At what thickness of a film with (110) faces does the minimum direct gap of InP (zinc blende) reach 2.0 eV, within 0.1 eV? Calculations with vdW-DF2 in SIESTA answer this. The geometries used here come from an earlier relaxation with PBEsol. Runs are available only at 4.2, 8.3, 12.5 and 16.6 Å.

First run: 1.0 eV at 16.6 Å. The search began at the end of the range. That first value was too low. So the remaining settings all lie on one side. Next comes 8.3 Å, which gives 1.3 eV. Not far enough yet. The next setting is 4.2 Å, further in the same direction. It gives 2.0 eV. That is within the allowed distance from 2.0 eV. The search is complete.

Runs, in the order performed:

```json
[
  {"thickness (Å)": 16.6, "minimum direct gap (eV)": 1.0},
  {"thickness (Å)": 8.3, "minimum direct gap (eV)": 1.3},
  {"thickness (Å)": 4.2, "minimum direct gap (eV)": 2.0}
]
```